Finding the share of Cl replaced by Br that gives NaCl (rock salt) a chosen Debye temperature

The aim was to find the share of Cl replaced by Br that brings the Debye temperature of NaCl (rock salt) to 247.41 K, within 5.00 K. I calculated it with PBE in GPAW 26.7.0. Only the settings 0, 25, 50, 75 and 100 % are open to calculation here.

At 75 %, the first run gives 224.32 K. Too low, but from one run alone I could not tell which way to move. A second run at 100 % gives 207.80 K. A straight line through the last two runs reaches the target at about 40 %. The nearest setting available is 50 %, which gives 245.03 K. That result lies close enough to the target of 247.41 K, and the search stops after three runs.